Using PBE in the unnamed code, the pressure is varied until the refractive index of BiSeCl (Pnma) lies within 0.01 of 3.15. Only the settings 0, 1.5, 4.5 and 6 GPa were available for the runs.

The search begins at 0 GPa, with a result of 2.47. A value below the target came from the very first run, which used an extreme setting. Only the settings on the opposite side are left, and 4.5 GPa is tried next, giving 3.11. The last step went the right way but not far enough, so the next run is at 6 GPa, further on. It gives 3.17. None of the settings meets the tolerance. The results for 4.5 GPa and 6 GPa, which are neighbours, lie on either side of 3.15. Closest is 6 GPa with 3.17, and linear interpolation between the two places the target near 5.5 GPa.